A target electron affinity among sheets that contain sulfur

Which of 9 sheets that contain sulfur has an electron affinity of 5.19 eV, within 0.05 eV, is settled here by calculating the candidates one after another with PBE in VASP. Structural relaxation had already been done with PBE+D3(BJ), and the calculations use those structures. Values of the band gap, known from earlier calculations, are collected below for all candidates.

```
candidate	form	band gap (eV)
MoS2	single layer	1.79
Sn3Se2S4	2 layers	0.87
WMoS4	3 layers	1.05
In2SeS	2 layers	1.26
Ga3Se2S	single layer	2.15
NbS2Cl2	2 layers	1.50
ZrSeS	4 layers	0.15
Al2Cu2Bi2S3Cl8	2 layers	1.30
ZrS2	single layer	1.09
```

Among sheets that contain sulfur, a larger band gap has mostly gone with a smaller electron affinity in earlier results, and the choice of candidates follows this.

The first candidate is WMoS4, with an electron affinity of 4.18 eV. The result is too low, so the next candidate should have a smaller band gap: ZrSeS, at 0.15 eV, which gives 5.79 eV. With the value too high, Sn3Se2S4 follows, having a larger band gap of 0.87 eV. It gives 5.22 eV. This crystal is therefore the one that was sought.